Our target is a density of 6.785 g/cm³ for La2Ga5In5Ni (I-4m2), within 0.010 g/cm³, and the setting to vary is the biaxial strain in the (001) plane. Each run is a PBE calculation in the unnamed code. Only certain settings are open to the calculations here, namely -1.6, -0.8, 0, +0.8 and +1.6 %.

The first run, at +0.8 %, gives 6.683 g/cm³. At this point the value is too low. It is well established that stretching a crystal usually lowers its density, so -0.8 % is the sensible next step. It gives 6.818 g/cm³. With the target caught between the runs at -0.8 % and +0.8 %, the natural next step is 0 %, between the two, which yields 6.749 g/cm³. No setting meets the target of 6.785 g/cm³. It lies between the values for the adjacent settings -0.8 % and 0 %, and both fall outside the tolerance. -0.8 % comes closest, with 6.818 g/cm³. A simple linear interpolation puts the crossing point at around -0.42 %.